To find the biaxial strain in the (0001) plane at which SiC (P6_3mc) attains a mean nearest-neighbour distance of 1.9003 Å, within 0.0005 Å, we performed a series of PBE calculations with VASP 6.6.1. Since runs are possible only at 0, +0.5, +1 and +1.5 %, the answer is restricted to these values.

We began at +1.5 %, where the calculation yields 1.9046 Å. It is known that stretching a crystal usually moves its atoms apart. As the current result was too high, this pointed to +0.5 % as the next setting, and the run there gave 1.9006 Å. The result is thus within the tolerance, and the search concluded after two runs in total.